We now ask at which pressure the mean nearest-neighbour distance of HgTe (zinc blende) reaches 2.856 Å, to within 0.005 Å, and we answer this with calculations using PET-OMat-S in UPET. Here the choice is limited: a run can be performed at 0, 1, 2, 3 and 4 GPa, and at no other setting.

The first run, at 0 GPa, gives 2.888 Å.

So far the result is too high. Physics tells us that pressure usually brings the atoms closer together, and following that hint we move to 1 GPa, where the value comes out at 2.859 Å. The result therefore lies close enough to the target of 2.856 Å, and we stop after two runs.